This memo records a search among 10 crystals of space group I-4m2 for a formation energy of -2.320 eV/atom within 0.090 eV/atom, calculating one candidate at a time with rev-vdW-DF2 in VASP.

The table below gives the mean atomic mass of every candidate, which is known beforehand.

```
candidate	mean atomic mass (u)
VWO4	49.80
TaWO4	71.46
TiWO4	49.28
GeSb2Se4	90.29
GeSb2S4	63.48
GeSb2Te4	118.08
Al2In3P5	55.33
Sc2GeTe4	96.13
Al2In3Sb5	100.72
CaGaCuP2	47.06
```

Earlier results for crystals of space group I-4m2 show that a higher mean atomic mass mostly goes with a higher formation energy. This guides the choice among crystals of space group I-4m2. Candidate 1: TiWO4. Result: -2.579 eV/atom. Since the value falls short of the target, Al2In3P5 is chosen next for its higher mean atomic mass of 55.33 u. Result: -0.364 eV/atom. Joining the last two results by a straight line gives a mean atomic mass of roughly 49.99 u for the target. The closest candidate left is VWO4, with 49.80 u. It gives -2.278 eV/atom. This crystal satisfies the requirement, so no further candidates are checked. Total: three runs.